Na2TiNiO4 (P2/m): finding the biaxial strain in the (100) plane that gives a chosen band gap

We seek the biaxial strain in the (100) plane at which the band gap of Na2TiNiO4 (P2/m) comes to 1.001 eV, within 0.005 eV. Each run is a calculation with PBE in CP2K 2026.2. The settings open to calculation are -0.75, 0, +0.75 and +1.5 %.

The search starts at 0 %, where the value is 1.034 eV. This is too high. One run does not show which way to go, so a second run follows at -0.75 %. It gives 0.999 eV. The result falls within the tolerance around the target. The search is complete after two runs.